This section looks for a crystal among 16 crystals of space group R-3m whose Fermi velocity is 5.248 ×10⁵ m/s, within 0.100 ×10⁵ m/s. Candidates are calculated one after another with r2SCAN in the unnamed code. For the crystal structures, a prior relaxation with PBEsol was used.

Already available for all candidates is the mean atomic mass, given in this table.

| candidate | mean atomic mass (u) |
|---|---|
| TiCrC2 | 31.0 |
| RuW | 142.5 |
| TiTaSi2 | 71.2 |
| ZrTaSi2 | 82.1 |
| CdSnTe2 | 121.6 |
| Hf2CO | 96.2 |
| CoCu | 61.2 |
| FeCuSe2 | 69.3 |
| CuMo | 79.7 |
| CoRu | 80.0 |
| HfTaSi2 | 103.9 |
| Zr2CN | 52.1 |
| TiVC2 | 30.7 |
| AgMo | 101.9 |
| NiMo | 77.3 |
| ZrVC2 | 41.5 |

The choice of candidates follows a pattern seen in earlier results for crystals of space group R-3m: a higher mean atomic mass mostly comes with a higher Fermi velocity.

1. For FeCuSe2, the first candidate, the result is 4.377 ×10⁵ m/s.
2. Since the value is below the target, a candidate with a higher mean atomic mass is chosen: ZrTaSi2, at 82.1 u. Its result is 5.211 ×10⁵ m/s.

This is the crystal that was looked for, so the search ends here.